The question is at which pressure the density of Os (hcp) reaches 23.090 g/cm³, within 0.020 g/cm³. It is answered by calculations with PBEsol in SIESTA. At settings other than 0, 2.5, 5 and 7.5 GPa, no runs could be done.

At 0 GPa, the first calculation yields 22.701 g/cm³. It is known that pressure raises the density. With the current value too low, the search therefore moves to 5 GPa, where the result is 22.961 g/cm³. A linear estimate from the last two results places the target near 7.5 GPa. The run is made at 7.5 GPa, the closest available setting, and yields 23.089 g/cm³. The result therefore agrees with the target of 23.090 g/cm³ within the tolerance, and no further run is needed.